The task was to find the strain along [111] under uniaxial stress that brought the uniaxial stress of GaP (zinc blende) to 1.63 GPa, within 0.30 GPa. Each run was an LDA calculation done in SIESTA 5.4.2. We restricted ourselves to -2, -1, +1 and +2 %, because no calculations could be carried out at any other setting.

We began with a run at -2 %, which gave -3.31 GPa. We were too low at this stage. Since more stretching needs more tensile stress, we moved to -1 %, on the side that should correct this. That run gave -1.65 GPa. A linear estimate from the last two runs put the target near +1.0 %. We used +1 %, the closest setting we could take, and obtained 1.63 GPa. This was within the tolerance, so the search stopped here.